# Searching among crystals of three elements for a target maximum zone-centre phonon frequency without LO shift

Which of 12 crystals of three elements has a maximum zone-centre phonon frequency without LO shift of 531.65 cm⁻¹, within 20.00 cm⁻¹? The maximum zone-centre phonon frequency without LO shift is calculated for one candidate at a time, with LDA in VASP 6.6.1.

Values of the bulk modulus from earlier calculations are available for all candidates and are listed below.

| candidate | structure | bulk modulus (GPa) |
|---|---|---|
| LiAlTe2 | R-3m | 42.4 |
| VAlO4 | Cmcm | 120.3 |
| YInN2 | P3m1 | 113.9 |
| Mg4ZnO5 | Immm | 181.7 |
| MoAsBr | R3m | 59.8 |
| Mg2CdCu | Heusler | 70.7 |
| ScInN2 | P3m1 | 147.8 |
| BeGeN2 | I-42d | 213.4 |
| LiZnAs | half-Heusler | 66.2 |
| BaZrO3 | cubic perovskite | 174.7 |
| HgCdSe2 | P-4m2 | 57.8 |
| NaInO2 | R-3m | 109.8 |

The choice is guided by earlier results for crystals of three elements, which show that those with a higher bulk modulus mostly have a higher maximum zone-centre phonon frequency without LO shift.

1. We begin with LiAlTe2, which gives 344.98 cm⁻¹.
2. Since the value lies below the target, Mg2CdCu follows, with its higher bulk modulus of 70.7 GPa. It yields 249.32 cm⁻¹.
3. Against expectation, the result for Mg2CdCu is further from the target than before. Other factors besides the bulk modulus must play a role. We continue. Since the value lies below the target, VAlO4 follows, with its higher bulk modulus of 120.3 GPa. It yields 995.10 cm⁻¹.
4. According to a straight line through the last two points, the target lies at a bulk modulus of about 89.5 GPa. The remaining candidate closest to this is NaInO2 (109.8 GPa), giving 488.27 cm⁻¹.
5. A linear estimate from the last two results suggests a bulk modulus of about 110.7 GPa. The closest remaining candidate is YInN2, at 113.9 GPa, which yields 534.62 cm⁻¹.

Since this is within the tolerance, this crystal is the one that was looked for.